# Finding the pressure that gives H2C9S2I2N2 (P-1) the wanted band gap

For H2C9S2I2N2 (P-1), I'm looking for the pressure that gives a band gap of 6.965 eV ± 0.030 eV, using M06-HF in VASP. All structures come from an earlier relaxation with r2SCAN+rVV10. Calculations were possible at 0, 2, 4 and 6 GPa, and at no other settings.

Run 1 at 0 GPa comes out at 7.194 eV. The value from the first run is too high, and that run used the end setting of the range. So the only settings worth trying are on the opposite side. With 4 GPa the result is 6.804 eV. A straight line through the last two runs reaches the target at about 2.3 GPa. The nearest available setting is 2 GPa, which gives 6.982 eV. That is within the tolerance, so the search stops here.